Screening crystals that contain sulfur for a target value of band gap

The task is to find one of 13 crystals that contain sulfur whose band gap is 0.8 eV, within 0.1 eV. The band gap is obtained from calculations with WC in FLEUR MaX-R8.1, made for a single candidate at a time. The crystal structures used here had been relaxed beforehand with PBEsol. What is known in advance is the mean atomic mass of each candidate, set out below.

```
candidate	mean atomic mass (u)
Cd2SeS (R-3m)	83.96
MgCd2SeS2 (P3m1)	65.37
Cd2SO (P4/mmm)	68.22
Sr2SO (R-3m)	55.82
NaInS2 (R-3m)	50.48
MnCr2S4 (C2/m)	41.02
Sn4Se3S (P4/mmm)	92.98
CaMg2S3 (P-3m1)	30.81
Hf2SN2 (P-3m1)	83.41
AlCuS2 (Pmn2_1)	38.66
Mg3CdSeS3 (Pmm2)	45.06
InAgSO (R3m)	67.69
NbInS4 (R-3m)	55.99
```

Earlier results for crystals that contain sulfur show that those with a higher mean atomic mass mostly have a smaller band gap. This guides the choice among the candidates. We begin with Sn4Se3S, for which the calculation gives 0.0 eV. The value is below the target, and the next candidate is therefore Hf2SN2, whose mean atomic mass of 83.41 u is lower. Its result is 0.8 eV. This is the crystal that was sought, and the search ends here.